### Searching crystals that contain indium for a chosen band gap

We have 9 crystals that contain indium and want one whose band gap is 0.78 eV, give or take 0.05 eV. The band gap is calculated with GPAW 26.7.0 at the r2SCAN+D3(BJ) level, one crystal at a time.

Earlier calculations provide the following values of the formation energy for the candidates.

| candidate | structure | formation energy (eV/atom) |
|---|---|---|
| InSe | Pnnm | -0.65 |
| In2SeS | P-3m1 | -0.71 |
| InBi2SbTe6 | Pm | -0.25 |
| AlIn2Sb2As | P3m1 | -0.27 |
| Al4Ga2In2Te3Se5 | Pm | -0.61 |
| GaInS2 | P3m1 | -0.77 |
| GaIn3Te2SeS | Cm | -0.55 |
| InS | rock salt | -0.62 |
| GaIn3Se3S | Cm | -0.68 |

A helpful pattern from earlier results on crystals that contain indium is that a higher formation energy usually comes with a smaller band gap. We follow it when choosing. The first candidate is InSe. Its band gap comes out as 1.01 eV. Since the value is too high, we look for a higher formation energy. GaIn3Te2SeS has -0.55 eV/atom, and its result is 0.79 eV. The result is near enough to 0.78 eV, and this crystal is the one we wanted.